**Finding the biaxial strain in the (001) plane at which NbAlPb2O6 (P4/mmm) reaches a given density**

In this exercise we look for the biaxial strain in the (001) plane at which NbAlPb2O6 (P4/mmm) has a density of 7.993 g/cm³, within 0.010 g/cm³. The calculations are done with MACE-MPA-0 in MACE. Only the settings -1, 0, +1 and +2 % are open to calculation, so the search proceeds over this list alone.

A first calculation at 0 % yields 8.173 g/cm³. So far the value is too high. Since stretching a crystal usually lowers its density, the next setting should lie on the side that corrects this, and we therefore try +1 %, which gives 8.083 g/cm³. Drawing a straight line through the last two results, we expect the target near +2.0 %. We therefore run at +2 %, the closest setting available, and obtain 7.991 g/cm³. The result lies within the tolerance, and the search for 7.993 g/cm³ is complete after three runs.